The goal is to find the pressure at which the volume per atom of Ti3VW2N6 (Amm2) comes to 9.47 Å³, give or take 0.01 Å³. The tool for this is PET-OMat-S, run in UPET 0.3.1. The calculations could be run only at 0, 2, 4 and 6 GPa.

The search begins at 6 GPa, which gives 9.45 Å³. The value stands too low at this point. Because pressure lowers the volume per atom, the right move is clear. The search goes to 2 GPa. There it finds 9.57 Å³.

The runs at 2 GPa and 6 GPa bracket the target. A run at 4 GPa, in between, gives 9.51 Å³. Here the search comes up empty. The target of 9.47 Å³ falls between the results of the neighbouring settings 4 GPa and 6 GPa. Neither one is close enough. 6 GPa comes nearest, with 9.45 Å³. Interpolating in a straight line suggests the target would be reached at about 5.3 GPa.